The task is to pick out, among 13 films that contain tellurium, one with an ionisation energy of 5.27 eV, within 0.06 eV. Each candidate is calculated in turn with PBE in SIESTA.

Previous calculations supply the starting point here, namely the band gap of each candidate:

| candidate | crystal structure | film | band gap (eV) |
|---|---|---|---|
| Ge2SnTe3(11-20) | – | 13 Å, Sn at the surface | 0.233 |
| MgCd4Te5(100) | Imm2 | 4.7 Å | 2.337 |
| Ga2Te5(100) | I4/m | 11.8 Å | 0.878 |
| KScTeS(11-20) | R3m | 4.1 Å | 2.125 |
| Hg2TeSe(11-20) | P3m1 | 9.1 Å | 1.077 |
| MgSnTeC(11-20) | R3m | 3.9 Å | 1.252 |
| MgTe(10-10) | wurtzite | 11.9 Å | 2.482 |
| Pb3Te2S(10-10) | P-3m1 | 7.8 Å | 0.558 |
| Sn4PbTe4Se(110) | I4mm | 9.6 Å | 0.540 |
| Ga2SiTe(11-20) | P3m1 | 8.3 Å | 0.977 |
| ZnTe(10-10) | wurtzite | 11.3 Å | 1.680 |
| Cd6TeSe2S3(10-10) | P31m | 19.5 Å | 1.135 |
| TlAgTe(010) | Pnma | 4.9 Å | 0.598 |

The choice is guided by a trend seen in earlier results for films that contain tellurium: those with a larger band gap mostly have a higher ionisation energy as well. For Sn4PbTe4Se(110), the first crystal tried, the result is 4.39 eV. Being too low, the result points towards a larger band gap, so ZnTe(10-10) is tried next. Its band gap is 1.680 eV, and it yields 5.31 eV. This is within the tolerance of the target value, so this crystal is the answer.